# Finding the biaxial strain in its plane that gives Sn2SeS3 (single layer) a target band gap

Here the goal is a band gap of 1.23 eV for Sn2SeS3 (single layer), to within 0.01 eV, by adjusting the biaxial strain in its plane. I did the calculations with PBE in GPAW. All geometries had been relaxed with PBEsol before I ran these calculations. Runs are only possible at 0, +1, +2 and +3 %, so I'll stick to those.

First I tried 0 %. That gives 1.15 eV. A run at one limit of the range gave a value that is too low. The search can only move inward from there. Next comes +1 %, with a result of 1.19 eV. From a linear estimate on the last two runs, the target should be at about +2.0 %. I went with +2 %, the nearest option, and it gives 1.23 eV. This is close enough to 1.23 eV, so no further runs were needed.